At which biaxial strain in the (001) plane does the density of AlBN2 (P-4m2) reach 3.51 g/cm³, within 0.01 g/cm³? Calculations with LDA in Quantum ESPRESSO answer this. Only the settings -3.6, -2.4, -1.2 and 0 % are available for calculation.

The first run, at 0 %, gives 3.46 g/cm³.

The value so far is too low. Since stretching a crystal usually lowers its density, the next run moves to −2.4 %, which gives 3.57 g/cm³.

Drawing a straight line through the two latest points puts the target near −1.1 %. At −1.2 %, the nearest setting we can use, the value is 3.51 g/cm³.

This one is within the tolerance, and the search finishes.

The table below lists every run described above, in the order we carried them out.

| strain (%) | density (g/cm³) |
|---|---|
| 0 | 3.46 |
| −2.4 | 3.57 |
| −1.2 | 3.51 |